Among 13 crystals of four elements, we look for one with a density of 4.9 g/cm³, to within 0.1 g/cm³. Each candidate is calculated in turn with LDA, using CP2K 2026.2. The table below lists the known mean atomic mass of each candidate.

| candidate | structure | mean atomic mass (u) |
|---|---|---|
| Al3BiSbAs | P3m1 | 81.10 |
| GaIn3Bi2Sb2 | Cm | 134.46 |
| GaBAsN | P-6m2 | 42.37 |
| GaInBiAs | R3m | 117.11 |
| GaIn5Sb3As3 | Cm | 102.82 |
| SiPbN2F2 | Cmmm | 50.22 |
| Cd3Hg2Te4S | Cm | 128.09 |
| SnBiSbSe4 | R3m | 109.33 |
| AlGaAsN | P3m1 | 46.41 |
| ScGaGeTe4 | R3m | 99.67 |
| SnPbSeS | R3m | 109.24 |
| MgZnSeS | Cc | 50.18 |
| AlGaIn2P4 | Pm | 56.28 |

Among crystals of four elements, a higher mean atomic mass has mostly gone with a higher density in earlier results. We use this to decide which candidate to try. First we calculate MgZnSeS and obtain 3.8 g/cm³. Too low. The next candidate, Al3BiSbAs, has a higher mean atomic mass of 81.10 u and gives 5.0 g/cm³. This is the crystal we were looking for, and the search ends here.